The question is which of 10 crystals that contain lithium has a minimum direct gap of 4.030 eV, within 0.200 eV. The minimum direct gap is calculated with PBE in SIESTA 5.4.2, one candidate at a time. The underlying structures are those obtained from an earlier relaxation with PBEsol.

The following table lists the candidates with their previously known mean atomic masses.

<table>
<tr><th>candidate</th><th>mean atomic mass (u)</th></tr>
<tr><td>LiHf2SbO6 (I-42m)</td><td>58.17</td></tr>
<tr><td>SrLi2TaNbO7 (I4mm)</td><td>40.61</td></tr>
<tr><td>LiAlO2 (P4_12_12)</td><td>16.48</td></tr>
<tr><td>Li2TaNbO6 (R3)</td><td>38.37</td></tr>
<tr><td>Li8ZrO6 (R-3)</td><td>16.18</td></tr>
<tr><td>LiAg3O2 (Ibam)</td><td>60.42</td></tr>
<tr><td>Li4Ti2SiGeO10 (P-4m2)</td><td>21.34</td></tr>
<tr><td>LiLu4AlSe8 (F-43m)</td><td>97.54</td></tr>
<tr><td>Li2TaNbO6 (C2)</td><td>38.37</td></tr>
<tr><td>Li2HfF6 (P-31m)</td><td>34.04</td></tr>
</table>

Earlier results for crystals that contain lithium show that those with a higher mean atomic mass mostly have a smaller minimum direct gap, and this trend guided the choice. A calculation for Li8ZrO6, the first candidate, yields 5.219 eV. The result lies above the target, and the search moves to a higher mean atomic mass. For Li4Ti2SiGeO10 (21.34 u) the calculation yields 3.773 eV. Drawing a straight line through the last two points suggests a mean atomic mass of roughly 20.42 u, and LiAlO2, at 16.48 u, is the closest candidate left. Its value is 4.727 eV. The search ended without a match. Taken together, the results and the rule that guided the search place the sought crystal at a mean atomic mass between 16.48 u and 21.34 u, yet none of the remaining candidates falls within that interval. The closest value obtained was that of Li4Ti2SiGeO10, at 3.773 eV.